### Finding the share of O replaced by F that gives TiRu2WO8 (Cmm2) the wanted lattice parameter a

I looked for the share of O replaced by F that brings the lattice parameter a of TiRu2WO8 (Cmm2) to 6.6667 Å, within 0.0020 Å, using PBE in the unnamed plane-wave code. The calculations can only be done at 0, 3.12, 6.25 and 12.5 %. Any answer has to come from that set.

I started at 3.12 % and got 6.6984 Å. Too high. With only one point it isn't clear which way to move, so I tried 12.5 % next and got 6.6674 Å. That's within the tolerance, so the search is done.